## A screen of crystals with the zinc-blende structure by band gap

Which of 14 crystals with the zinc-blende structure has a band gap of 3.980 eV, within 0.200 eV? The band gap is calculated with HSE06 in VASP 6.6.1, one candidate at a time. Before these calculations, the structures had been relaxed with another method, PBEsol.

Each candidate's mean atomic mass is known from the start and appears in the following table.

| candidate | mean atomic mass (u) |
|---|---|
| BN | 12 |
| BeS | 21 |
| AgI | 117 |
| HgO | 108 |
| HgTe | 164 |
| BiSb | 165 |
| BAs | 43 |
| LaAs | 107 |
| AlAs | 51 |
| GaBi | 139 |
| TiGe | 60 |
| YP | 60 |
| CdO | 64 |
| BiP | 120 |

Within crystals with the zinc-blende structure, the band gap has mostly been smaller where the mean atomic mass is higher, according to earlier results. This rule, limited to crystals with the zinc-blende structure, steers the choice of candidates.

We begin with AlAs. Its band gap comes out as 2.123 eV. The result falls short, and the next choice is BN, whose mean atomic mass of 12 u is lower. It yields 5.804 eV. A linear estimate from the last two results places the target near a mean atomic mass of 31 u. The closest remaining candidate is BeS, at 21 u. It gives 4.068 eV. That is within the tolerance of the target, and this crystal is the one we wanted.